We have 15 crystals of space group Pmmn and want the one whose maximum zone-centre phonon frequency without LO shift is 251.50 cm⁻¹, give or take 20.00 cm⁻¹. Each candidate is calculated separately with PET-MAD-S 1.6 in UPET 0.3.1. For each candidate, the mean nearest-neighbour distance is known from earlier work. The table lists them.

| candidate | mean nearest-neighbour distance (Å) |
|---|---|
| CaCdF4 | 2.335 |
| TiV | 2.571 |
| ZnPbS2 | 2.576 |
| RuB2 | 1.938 |
| Cu2AgSn | 2.699 |
| Ta2SiC | 2.245 |
| Ag3Sn | 2.958 |
| HfTiC2 | 2.209 |
| Ti2SiC | 2.188 |
| ScInN2 | 2.252 |
| Ag2BrF | 2.505 |
| AlAg | 2.738 |
| RuC2 | 1.685 |
| HfTiN2 | 2.178 |
| NiSi | 2.326 |

For crystals of space group Pmmn, previous results suggest that the mean nearest-neighbour distance and the maximum zone-centre phonon frequency without LO shift tend to move in opposite directions. So a candidate with a larger mean nearest-neighbour distance is likely to have a lower maximum zone-centre phonon frequency without LO shift.

The calculation for RuB2, the first candidate, gives 801.64 cm⁻¹. Too high. A larger mean nearest-neighbour distance should help, so TiV is next, with a mean nearest-neighbour distance of 2.571 Å, and it gives 249.54 cm⁻¹. So this crystal is the one, found after two runs.